Biaxial strain in the (001) plane and the band gap of TiBr4 (C2/c)

Calculations with LDA in GPAW show at which biaxial strain in the (001) plane the band gap of TiBr4 (C2/c) comes to 1.604 eV, within 0.009 eV. Before these calculations, the structures were relaxed with a different method, r2SCAN+D3(BJ). The available settings are -2.4, -1.2, 0, +1.2 and +2.4 %. No others can be used.

We start at +1.2 %. The result is 1.625 eV. The result exceeds the target. We need a second point to find the direction. At +2.4 % we get 1.668 eV.

The last step went the wrong way. Going to 0 % instead gives 1.578 eV. Between the neighbouring settings 0 % and +1.2 %, the result passes the target of 1.604 eV. Neither result is within the tolerance. The closest value is 1.625 eV, from +1.2 %. A straight line between the two points meets the target at about +0.7 %.